Which of 11 crystals of space group C2/m has a formation energy of −2.918 eV/atom, within 0.100 eV/atom? We answer this by calculating the formation energy of one candidate after another with vdW-DF-C09 in SIESTA.

The mean atomic mass, known beforehand for all candidates, is given in the table below.

| candidate | mean atomic mass (u) |
|---|---|
| TiPtSe2S2 | 77.50 |
| PtSnSe2S2 | 89.31 |
| K4AgAuSb2 | 88.09 |
| Zr2SiGeO8 | 34.26 |
| Ni2Cu5 | 62.16 |
| Hf2Al2O7 | 47.54 |
| In2Ni3Bi2 | 117.67 |
| HfPtSe2S2 | 99.27 |
| ZrPtSe2S2 | 84.73 |
| TiNbV2O8 | 30.89 |
| NbVNi6 | 62.00 |

The choice of candidates follows a trend from earlier results for crystals of space group C2/m: a higher mean atomic mass mostly comes with a higher formation energy.

HfPtSe2S2 is calculated first and gives a formation energy of −0.980 eV/atom. The value is too high. We therefore turn to NbVNi6, whose mean atomic mass is lower at 62.00 u, and obtain −0.294 eV/atom. Contrary to the rule of thumb, NbVNi6 moved the result away from the target. The mean atomic mass thus does not determine the outcome alone, and the search goes on. Being above the target, the result calls for a lower mean atomic mass. The next candidate, TiNbV2O8 at 30.89 u, gives −2.964 eV/atom. This matches the target of −2.918 eV/atom, so the search ends with this crystal.